We want the minimum direct gap of Rh2O3 (tetradymite) to equal 0.94 eV, within 0.01 eV. The setting we vary is the compressive stress along z. Each run is an r2SCAN+rVV10 calculation in the unnamed plane-wave code. Keep in mind that only a few settings are available. They are -2, 0, 1 and 5 GPa.

We begin at 0 GPa. The first run gives 0.91 eV. The target is higher than this. With only one run, the direction is unknown. So we also calculate at −2 GPa, which yields 0.83 eV. Let us use a straight line through the last two results. It suggests about 0.7 GPa. The closest setting we can run is 1 GPa. The result there is 0.95 eV. This result is within the tolerance. No more runs are needed.